**Searching among crystals that contain silicon for a given Debye temperature**

This search runs through 12 crystals that contain silicon to find a Debye temperature of 483 K, allowing 30 K. Calculations with PET-MAD-S 1.6 in UPET are done for one crystal at a time.

Earlier calculations give the volume per atom for every candidate. The values are as follows.

\begin{tabular}{lr}
\hline
candidate & volume per atom (Å³) \\
\hline
K3AuSi4 (Pmmn) & 29.1 \\
WSiGe (Cmmm) & 14.2 \\
Y3Ag3SiPb2 (P-62m) & 23.0 \\
SrZnSi3 (I4mm) & 19.0 \\
SiCN2 (Pmn2\_1) & 8.9 \\
Ti4Ta2WMoSi8 (Amm2) & 14.8 \\
HfNbSiC (R3m) & 14.7 \\
NaLiSi4N6 (Cm) & 10.2 \\
Hf3WSi2 (C2) & 17.2 \\
SiGe (NiAs type) & 17.7 \\
Ba3SrSi8 (R32) & 24.8 \\
HfTiSiC (Pmc2\_1) & 13.1 \\
\hline
\end{tabular}

For crystals that contain silicon, earlier results indicate that the Debye temperature is mostly lower where the volume per atom is larger. This serves as a guide.

Starting with SiGe, the result is 337 K. Since the value is too low, the search moves to a smaller volume per atom. HfNbSiC, with 14.7 Å³, gives 412 K. The last two results, taken on a straight line, point to a volume per atom near 11.9 Å³. The next candidate is therefore HfTiSiC, at 13.1 Å³, which gives 519 K. A straight line through the last two results puts the target at a volume per atom of about 13.6 Å³. Of the remaining candidates, WSiGe is nearest, with 14.2 Å³. It gives 503 K. The target was 483 K. This crystal meets it within the tolerance, so the search stops here.